### Which of the crystals that contain chlorine has the wanted minimum direct gap?

The question here is which of 16 crystals that contain chlorine reaches a minimum direct gap of 1.7 eV, give or take 0.2 eV. We calculated the minimum direct gap one candidate at a time, using vdW-DF-C09 in SIESTA. To guide the search, the table shows the known mean atomic mass of each candidate.

| candidate | mean atomic mass (u) |
|---|---|
| HgCl2 (R-3m) | 90.50 |
| CaCl2 (Pnnm) | 36.99 |
| NaClO3 (P2_1/m) | 21.29 |
| AuCl (P4_2/ncm) | 116.21 |
| KCdCl3 (cubic perovskite) | 51.57 |
| Cs2AgBiCl6 (Fm-3m) | 79.54 |
| LiCl (rock salt) | 21.20 |
| BaSrCl2F2 (R-3m) | 55.64 |
| Ag2AuCl3 (Cmcm) | 86.51 |
| CdCl2 (R-3m) | 61.10 |
| Cs2ClF (P4/mbm) | 80.07 |
| CsCl (rock salt) | 84.18 |
| ZrNCl (R-3m) | 46.89 |
| TlCdCl3 (cubic perovskite) | 84.63 |
| CaCl2 (R-3m) | 36.99 |
| Cu2BrCl (P3m1) | 60.61 |

Among crystals that contain chlorine, earlier results show that a smaller minimum direct gap is mostly found where the mean atomic mass is higher. This guided our choice.

First we calculated ZrNCl: 2.1 eV. This is higher than we want, so we went to KCdCl3, whose mean atomic mass of 51.57 u is higher. We get 2.4 eV. The result for KCdCl3 is further from the target than before, which the rule of thumb did not predict. The mean atomic mass is only part of the story, and the search goes on. Since that is too high, we pick CdCl2, whose mean atomic mass is higher at 61.10 u. Its result is 3.6 eV. For CdCl2, the result moved away from the target, against the rule of thumb, so the mean atomic mass is not all that counts. We carried on with the search. Since the result is above the target, a crystal with a higher mean atomic mass is chosen next. This is HgCl2, whose mean atomic mass is 90.50 u, and it gives 2.4 eV. A linear estimate based on the last two results gives a mean atomic mass of about 107.65 u. Of the remaining crystals, AuCl is closest at 116.21 u, and its result is 1.7 eV. Since this is within the tolerance of the target, we can stop here.